I sought the strain along [0001] under uniaxial stress at which the band gap of MgZnO2 (R-3m) reaches 2.349 eV within 0.010 eV, using LDA calculations in the unnamed code. The crystal structures were relaxed beforehand with PBEsol. Calculations can be carried out only at the following settings: -2, -1, 0, +1 and +2 %.

The first run, at 0 %, gave 2.253 eV.

The result is too low, but one point cannot show the direction of change, so I added a run at +2 %. This gave 2.138 eV.

The last two runs, joined by a straight line, point to about -1.7 %. At -2 %, the closest available setting, I obtained 2.352 eV.

This meets the target: at -2 % the value is 2.352 eV, reached after three runs.